The question is which of 15 crystals of space group P-6m2 has a volume per atom of 8.8 Å³, within 0.5 Å³. We calculate the volume per atom one candidate at a time, with PBEsol in SIESTA. We already know the mean atomic mass of all candidates, as follows.

\begin{tabular}{lr}
\hline
candidate & mean atomic mass (u) \\
\hline
Ti4AlGeC2 & 39.4 \\
Au4Si3Ge3 & 109.0 \\
V2CO & 32.5 \\
HfTaNb2N4 & 75.2 \\
Ca3HfAs2C & 65.8 \\
Nb4VC2N3 & 48.9 \\
Sc2BrNF2 & 37.0 \\
Li6BiP & 35.2 \\
Ge3Sn & 84.1 \\
Al6CoPt & 52.0 \\
Li2CdSn & 61.2 \\
In2Ni3Cu & 78.2 \\
Al2GaInO6 & 33.5 \\
LaAgO2 & 69.7 \\
Al2SbAs & 62.7 \\
\hline
\end{tabular}

Earlier results for crystals of space group P-6m2 show that those with a higher mean atomic mass mostly have a larger volume per atom, and this guides the choice.

For Al2SbAs, the first candidate, the volume per atom is 20.8 Å³. Since the value is too high, we pick a candidate with a lower mean atomic mass. That is V2CO, at 32.5 u, which yields 8.8 Å³. With this crystal the target of 8.8 Å³ is met, and the search ends after two runs.